Biaxial strain in the (001) plane as a control on the volume per atom of HfO2 (P2_1/c)

Using r2SCAN in VASP, we searched for the biaxial strain in the (001) plane giving a volume per atom of 11.21 Å³ for HfO2 (P2_1/c), to within 0.01 Å³. The available runs covered -2.25, -1.5, -0.75 and 0 % and no other settings.

Starting at 0 %, we obtained 11.38 Å³. So far the value had been too high. As stretching a crystal usually gives it more volume, the search continued at -1.5 %, where the result was 11.21 Å³. This was within the tolerance, and the search ended after two runs.